### Setting biaxial strain in the (0001) plane to obtain a target minimum direct gap for La5YO9 (R3)

For La5YO9 (R3), the biaxial strain in the (0001) plane was sought at which the minimum direct gap equalled 3.95 eV to within 0.02 eV. The runs used PBE in Quantum ESPRESSO 7.5. Only the settings 0, +1.2, +2.4 and +3.6 % were available for the runs.

The first run, at 0 %, gave 4.04 eV. A value that was too high came from the first run, which had used the setting at the end of the range. The search therefore continued with +1.2 % on the only side left, and this run gave 3.98 eV. The change was in the right direction but too small. A run further on, at +2.4 %, gave 3.89 eV. No setting satisfied the tolerance. The results for the neighbouring settings +1.2 % and +2.4 % enclosed the target of 3.95 eV, and the closer one was for +1.2 %, at 3.98 eV. A straight line through both results crossed the target at about +1.6 %.